## Search over strain along [1-100] under uniaxial stress for a set transverse strain in GaN (wurtzite)

This brief seeks the strain along [1-100] under uniaxial stress that brings the transverse strain of GaN (wurtzite) to 0.7 % within 0.1 %, using Stillinger-Weber in LAMMPS. The choice of setting is confined to -2.4, -1.2, +1.2 and +2.4 %.

The search starts at −1.2 %, which gives 0.3 %.

Current value: too low. As a crystal that is stretched in one direction usually shrinks across it, the search turns to −2.4 %, which returns 0.7 %.

The result is close enough to the target, and no further runs are needed.